For TiWO4 (Cmmm), I searched for the strain along [010] under uniaxial stress that brings the mean nearest-neighbour distance to 1.9824 Å ± 0.0004 Å. All runs used PBEsol in VASP 6.6.1. Calculations can be carried out at 0, +1, +2 and +3 % and at no other setting.

I began with a run at 0 %, which gave 1.9713 Å.
The value so far is too low. Since stretching a crystal usually moves its atoms apart, I moved to +1 %, which gave 1.9778 Å.
From a straight line through the last two runs I expected the target near +1.7 %. The run at +2 %, the nearest setting, gave 1.9816 Å.
The direction was right, the step too small. At +3 % I obtained 1.9825 Å.
The result lies within the tolerance of the target, so no further runs are needed.